### Finding the biaxial strain in the (010) plane that gives Al4GaSb5 (Imm2) the wanted mean nearest-neighbour distance

The question here is what biaxial strain in the (010) plane brings the mean nearest-neighbour distance of Al4GaSb5 (Imm2) to 2.62 Å, to within 0.01 Å. Calculations with PET-OMAD-S in UPET answer it. For this check, the available settings are -2.25, -1.5, -0.75 and 0 %, so the answer has to come from one of those.

At 0 % the result is 2.66 Å. Stretching a crystal usually moves its atoms apart. Given that the value is too high, -1.5 % is the sensible next setting, and it gives 2.64 Å. Still short of the target in the right direction, so I continued to -2.25 % and got 2.62 Å. Good enough. The search ends here, after three runs in total.